### Screening crystals of space group R3m for a target band gap

Which of 13 crystals of space group R3m has a band gap of 4.922 eV, within 0.200 eV? To answer this, the band gap of one candidate after another is calculated with mBJ in VASP. The crystal structures used here had been relaxed beforehand with PBEsol. For all candidates, the mean atomic mass is known in advance, as shown below.

```
candidate   mean atomic mass (u)
ZnSnO3                      46.4
Li4CuAuSb2                  66.5
ScAgTe2                    102.0
LuScO3                      53.6
ScAgO2                      46.2
GaBAs2                      57.6
Sn4SeS7                     64.9
TaCu3Se3S                   80.1
Al4SbAs3                    56.8
ScAgS2                      54.2
Sc2CdO4                     38.0
MgSnO3                      38.2
ScAgSe2                     77.7
```

The search is guided by a trend seen in earlier results for crystals of space group R3m, where a higher mean atomic mass mostly comes with a smaller band gap. We begin with MgSnO3, for which the calculation gives 2.586 eV. As the result falls short of the target, we turn to a crystal with a lower mean atomic mass, namely Sc2CdO4 (38.0 u), which yields 4.957 eV. This is the crystal the search was looking for, so no further candidates need to be checked.